# Target elastic constant C12 in crystals of the Cu3Au type

Task: find which of 12 crystals of the Cu3Au type has an elastic constant C12 of 144.8 GPa, within 4.0 GPa. Elastic constant C12 calculated one candidate at a time with PET-OMAD-S in UPET 0.3.1.

Candidates with their volume per atom, as calculated before:

| candidate | volume per atom (Å³) |
|---|---|
| MgAu3 | 16.8 |
| NbZn3 | 14.6 |
| NiCu3 | 11.0 |
| InPt3 | 15.9 |
| ScPd3 | 15.4 |
| AuSn3 | 23.7 |
| CuMo3 | 14.3 |
| Zn3Sb | 18.0 |
| CuAg3 | 15.4 |
| LiAu3 | 15.8 |
| ScAl3 | 16.9 |
| GaAu3 | 16.7 |

Earlier results for crystals of the Cu3Au type show that a larger volume per atom mostly goes with a lower elastic constant C12. This guides the choice of candidates here. MgAu3 first. Result 112.9 GPa. To bring the result up, NbZn3 is calculated next, with a smaller volume per atom of 14.6 Å³. It gives 98.0 GPa. Away from the target with NbZn3, contrary to what volume per atom suggested. Continuing the search. To bring the result up, NiCu3 is calculated next, with a smaller volume per atom of 11.0 Å³. It gives 147.1 GPa. This is the crystal sought. Search closed.